### Band gap screening across crystals of space group Pmmm that contain chlorine

The aim is to find, among 9 crystals of space group Pmmm that contain chlorine, one with a band gap of 2.77 eV (tolerance 0.10 eV). Each candidate is calculated in turn with r2SCAN in VASP 6.6.1. Geometries come from an earlier relaxation with PBE.

Candidates with their known mean atomic mass:

| candidate | mean atomic mass (u) |
|---|---|
| Sc2PBr2Cl | 52.69 |
| Cs2Ba2I3Cl3 | 102.75 |
| Rb2Sn2I3Cl3 | 89.54 |
| CsPbI2Cl | 125.87 |
| Cs2Sn2I3Cl3 | 99.03 |
| CsSnI2Cl | 108.17 |
| CsGeI2Cl | 98.96 |
| Cs2Sn2Br3Cl3 | 84.93 |
| Cs2Pb2I3Cl3 | 116.73 |

In crystals of space group Pmmm that contain chlorine, the mean atomic mass and band gap have mostly moved together in earlier results: a higher mean atomic mass, a larger band gap. That is used to pick the next candidate.

Starting with Cs2Sn2Br3Cl3, the band gap comes out as 0.79 eV.

Too low. Moving to a higher mean atomic mass, I ran Cs2Pb2I3Cl3 (mean atomic mass 116.73 u) and got 1.67 eV.

That is below target. Next is CsPbI2Cl, with a higher mean atomic mass of 125.87 u. Result: 2.78 eV.

CsPbI2Cl meets the target with 2.78 eV, after three runs.